The 9 candidates are crystals of two elements, and the aim is an elastic constant C13 of 62 GPa within 2 GPa. Calculations use r2SCAN in the unnamed code, one candidate per run. The candidates and their mean nearest-neighbour distance, taken from earlier calculations:

| candidate | structure | mean nearest-neighbour distance (Å) |
|---|---|---|
| PtAs | NiAs type | 2.62 |
| PtSb | NiAs type | 2.77 |
| InAu | NiAs type | 2.83 |
| PtSn | NiAs type | 2.75 |
| ZnO | wurtzite | 1.97 |
| PtBi | NiAs type | 2.83 |
| PdRu | P-3m1 | 2.64 |
| AlP | NiAs type | 2.52 |
| AuSn | NiAs type | 2.84 |

Earlier results for crystals of two elements show that those with a larger mean nearest-neighbour distance mostly have a lower elastic constant C13. This was used to guide the choice. The first candidate is PtSb, with an elastic constant C13 of 99 GPa. Since the last value exceeds the target, a candidate with a larger mean nearest-neighbour distance is chosen. AuSn (2.84 Å) gives 62 GPa. With this, a crystal matching the target of 62 GPa is identified. The search ends here.